The goal is to find, among 10 crystals of four elements, a crystal whose effective electron mass is 0.130 mₑ to within 0.020 mₑ. The effective electron mass was computed with PBE+D3(BJ) in CP2K 2026.2, candidate by candidate. The table below lists the minimum direct gap of each candidate, as known from earlier calculations.

```json
[
  {"candidate": "CsSbH2O4", "structure": "P2_1", "minimum direct gap (eV)": 2.8},
  {"candidate": "CsAsH2O4", "structure": "P2_1", "minimum direct gap (eV)": 3.9},
  {"candidate": "AlGa2In2P5", "structure": "R3m", "minimum direct gap (eV)": 0.9},
  {"candidate": "CuSbCl2F2", "structure": "Pmn2_1", "minimum direct gap (eV)": 0.8},
  {"candidate": "MgZn2CdS4", "structure": "Cm", "minimum direct gap (eV)": 1.9},
  {"candidate": "CdCu2SiSe4", "structure": "I-4", "minimum direct gap (eV)": 0.4},
  {"candidate": "AlGa2InAs4", "structure": "P-4m2", "minimum direct gap (eV)": 0.3},
  {"candidate": "GaInSeS", "structure": "P3m1", "minimum direct gap (eV)": 0.5},
  {"candidate": "MgZn2CdSe4", "structure": "Cm", "minimum direct gap (eV)": 1.2},
  {"candidate": "MgCdSn2O6", "structure": "R3", "minimum direct gap (eV)": 1.6}
]
```

Among crystals of four elements, the earlier data show minimum direct gap and effective electron mass mostly rising together: a larger minimum direct gap usually means a larger effective electron mass. The choice of candidates follows that.

Starting with CsSbH2O4, the calculated effective electron mass is 0.642 mₑ. That's above the target. Next is GaInSeS, whose minimum direct gap is smaller at 0.5 eV, and it gives 0.118 mₑ. It's within the tolerance, so this is the one. Total: two runs.